Finding a crystal with a given minimum optical phonon frequency among crystals of space group R3m

We now ask which of 11 crystals of space group R3m has a minimum optical phonon frequency of 105.7 cm⁻¹, within 4.0 cm⁻¹, calculating the minimum optical phonon frequency for one candidate at a time with PBE in Quantum ESPRESSO.

The table below gives the mean nearest-neighbour distance of every candidate, taken from earlier calculations.

\begin{tabular}{lr}
\hline
candidate & mean nearest-neighbour distance (Å) \\
\hline
BaSrSO & 2.83 \\
CsScPBr & 2.92 \\
MgCdTe2 & 2.84 \\
CoPtSeO & 2.07 \\
Hg2TeSe & 2.75 \\
ZnGeN2 & 1.89 \\
MgZn4S5 & 2.36 \\
NbSiC2 & 1.97 \\
KIO3 & 2.06 \\
Ca2ClF3 & 2.38 \\
CsGeCl3 & 2.70 \\
\hline
\end{tabular}

For crystals of space group R3m, earlier results suggest that the mean nearest-neighbour distance and the minimum optical phonon frequency tend to move in opposite directions: a larger mean nearest-neighbour distance mostly comes with a lower minimum optical phonon frequency. This helps us choose among the candidates.

1. The first candidate is BaSrSO, and the calculation gives a minimum optical phonon frequency of 74.7 cm⁻¹.
2. As the last result is too low, we pick Ca2ClF3, whose mean nearest-neighbour distance of 2.38 Å is smaller, and find 94.1 cm⁻¹.
3. If we draw a straight line through the last two results, the target falls at a mean nearest-neighbour distance of roughly 2.11 Å. The closest remaining candidate is CoPtSeO, at 2.07 Å, which yields 104.5 cm⁻¹.

This crystal thus meets the target of 105.7 cm⁻¹ within the tolerance, and the search is complete after three runs.